Searching crystals that contain bismuth for a target formation energy

Among 8 crystals that contain bismuth, we want one whose formation energy comes to -0.360 eV/atom, within 0.040 eV/atom. Calculations run one candidate at a time with LDA in SIESTA.

For each candidate, the mean nearest-neighbour distance from earlier calculations is as follows.

| candidate | structure | mean nearest-neighbour distance (Å) |
|---|---|---|
| AlBiO3 | R3m | 1.95 |
| GaAg2BiO4 | P-3m1 | 2.08 |
| Na3Bi | P6_3/mmc | 3.11 |
| Mg2Bi | P6/mmm | 3.07 |
| CaMg2BiP | P3m1 | 2.74 |
| TaBiSe4 | P2/m | 2.62 |
| GeBiSbTe4 | I-4m2 | 2.98 |
| Li12Bi3Sb | Pm-3m | 2.81 |

To pick the next candidate, it helps that in earlier results for crystals that contain bismuth, those with a larger mean nearest-neighbour distance mostly had a higher formation energy.

1. First up is Mg2Bi, with a formation energy of 0.016 eV/atom.
2. The value lies above the target, and GeBiSbTe4, whose mean nearest-neighbour distance of 2.98 Å is smaller, is tried next. The result is 0.003 eV/atom.
3. Being too high, this points towards a smaller mean nearest-neighbour distance. The candidate Li12Bi3Sb, with a mean nearest-neighbour distance of 2.81 Å, gives -0.637 eV/atom.

The search stops here without a match. Going by the results so far and the rule that guided the search, the crystal we are after should have a mean nearest-neighbour distance between 2.81 Å and 2.98 Å, but none of the candidates not yet tried falls in that range. The closest result came from Li12Bi3Sb, at -0.637 eV/atom. This took three runs in total.